Calculations with rVV10, performed in Quantum ESPRESSO, were used to establish at which biaxial strain in the (0001) plane the in-plane stress of TiPBr (P-6m2) came to -1.212 GPa within a tolerance of 0.200 GPa. No settings other than -1.5, -0.75, +0.75 and +1.5 % could be used for the runs.

At +1.5 %, the initial calculation yielded 2.057 GPa. The current value was too high, and because more stretching needs more tensile stress, the search turned to the side this implied. At +0.75 % the result was 1.050 GPa. A straight line through the last two results reached the target at about -0.93 %. The nearest available setting was -0.75 %, which gave -1.078 GPa. This value satisfied the tolerance set for the target, and the search finished after three runs in total.